For Si5GeN8 (I-4), we search for the biaxial strain in the (001) plane at which the minimum direct gap equals 4.196 eV within 0.008 eV. All runs use SCAN in VASP. The calculations start from structures already relaxed with PBEsol. Runs are possible at -0.8, 0, +0.8 and +1.6 %, and at no other setting.

We begin with 0 %. The result is 4.316 eV.
Since the value is too high and the direction unknown, we add a run at +1.6 %. It returns 4.201 eV.
We accept this result, since it falls within the tolerance around the target 4.196 eV. The search ends after two runs.